Minimum direct gap across crystals that contain germanium and the search for a target value

Among 15 crystals that contain germanium, I looked for one with a minimum direct gap of 2.392 eV to within 0.200 eV. The calculations were done with r2SCAN in the unnamed plane-wave code, one candidate at a time.

For every candidate the mean atomic mass is already available, as shown in the following table.

```
candidate         mean atomic mass (u)
Si5GeN8 (Pm)                      23.2
Sr3GeSe (P3m1)                    82.9
Zr2GeO6 (P-3m1)                   39.0
ZrGeO4 (P2_1/c)                   38.0
SiGe8Sn (Cm)                      72.8
In2Ge2O7 (Fd-3m)                  44.3
Mg2HfGeO6 (R3)                    39.6
GePb4Te5 (R-3m)                  153.9
HfTiGe2O8 (Immm)                  41.6
Sc2GeTe4 (I-4m2)                  96.1
Si5Ge (Amm2)                      35.5
Mg2GeSnS6 (R3)                    43.2
GeC (Iba2)                        42.3
Si2GeN4 (Imma)                    26.4
Zr3GeO8 (P4/mmm)                  39.5
```

The choice was guided by earlier results for crystals that contain germanium, where those with a higher mean atomic mass mostly had a smaller minimum direct gap. First came Zr3GeO8. Its minimum direct gap came out at 0.621 eV. The result lies below the target. The next candidate was Si5GeN8, with a lower mean atomic mass of 23.2 u, and it gave 4.843 eV. Drawing a straight line through the last two results, the target should lie near a mean atomic mass of 32.7 u. The closest remaining candidate is Si5Ge (35.5 u), which gave 0.762 eV. The linear estimate from the last two results is a mean atomic mass of about 30.6 u. The remaining candidate nearest to that is Si2GeN4, at 26.4 u, and it gave 2.482 eV. Since that is close enough to 2.392 eV, this crystal is the one the search was meant to find, and the search ends after four runs.